Searching among crystals of four elements for a wanted formation energy

This section searches 16 crystals of four elements for one with a formation energy of −1.77 eV/atom. A deviation of 0.10 eV/atom is allowed. Each candidate is calculated separately with PBE in Quantum ESPRESSO.

We begin with known values. The following table gives the mean nearest-neighbour distance of each candidate from earlier calculations.

```
candidate,mean nearest-neighbour distance (Å)
AlTlAsP (R3m),2.508
SnPb3TeS3 (P4/mmm),3.008
K2LuAgCl6 (Fm-3m),2.818
Zn2SiSnO6 (R3),1.890
Ba2CoNiTe4 (P4mm),2.804
NaLaRu2O6 (I-42m),2.088
ZrNb2Ru2N5 (Imm2),2.160
Ga3InAsP3 (Amm2),2.416
WMoSi2Ge2 (Amm2),2.645
In4PClO4 (C2/m),2.260
AlInSb2N4 (P3m1),2.100
LaYAl2O6 (I-42m),2.015
AlFe2BiO6 (R3),1.983
KLiNb2O6 (R3),1.989
Li3Ti2SbO6 (C2/m),2.062
Ni3PdSi2Ge2 (Pm),2.367
```

The choice of candidate follows earlier results. For crystals of four elements, the mean nearest-neighbour distance and the formation energy mostly rise together.

I started with AlFe2BiO6. The calculation gives −1.59 eV/atom. This is too high. The next choice is Zn2SiSnO6, which has a smaller mean nearest-neighbour distance of 1.890 Å. Its result is −1.76 eV/atom. The result lies within the tolerance. This crystal is the answer, found after two runs.